## Search among crystals of space group I-42d for a target minimum direct gap

Target: minimum direct gap of 2.51 eV (tolerance 0.06 eV). Candidates: 10 crystals of space group I-42d. Method: LDA, GPAW 26.7.0, one candidate per run. Input structures: relaxed with PBE.

Known values of mean atomic mass for all candidates:

```
candidate	mean atomic mass (u)
GeSe2	76.9
GeS2	45.6
MgSnP2	51.2
MgCdTe2	98.0
AlCuS2	38.7
AlAgTe2	97.5
LiCuH2	18.1
SnSe2	92.2
SiSe2	62.0
ScCuS2	43.2
```

For crystals of space group I-42d, earlier results indicate that the minimum direct gap is mostly smaller where the mean atomic mass is higher. Candidates are selected accordingly. Candidate 1: MgSnP2, result 0.99 eV. Below target. A candidate with a lower mean atomic mass is taken: LiCuH2, mean atomic mass = 18.1 u, giving 2.51 eV. The result matches 2.51 eV, so this crystal is the one sought. The search ends after two runs.